Which pressure gives K2AgSbBr6 (Fm-3m) the wanted band gap

For K2AgSbBr6 (Fm-3m), we vary the pressure and calculate the band gap with PBEsol in GPAW 26.7.0 until it meets 0.432 eV, within 0.010 eV. We can run calculations only at 0, 1, 2, 3 and 4 GPa.

We start at 0 GPa and obtain 0.582 eV.

An extreme setting gives the first value, and that value is too high. The search therefore continues on the one remaining side with 2 GPa, which returns 0.437 eV.

This lies within the tolerance of the target, so the search ends here.